We want to know at which pressure the lattice parameter c of La2TiGaO6 (P4/mmm) comes to 7.770 Å, allowing 0.010 Å either way. PBEsol calculations in the unnamed code will tell us. You can only run the calculation at the following settings: 0, 5, 10, 15 and 20 GPa.

Starting at 15 GPa, we obtain 7.616 Å. The current value is too low. We know that pressure usually shortens the lattice parameters. That points to 5 GPa as the next setting, and it gives 7.728 Å. Fitting a straight line through the last two runs gives about 1.3 GPa for the target. The next run is therefore at 0 GPa, the nearest available setting, and gives 7.793 Å. The target of 7.770 Å sits between the results for 0 GPa and 5 GPa, but no setting lies between these two, and neither result is within the tolerance. The closest is 0 GPa, with 7.793 Å. A straight line through both results hits the target at about 1.8 GPa.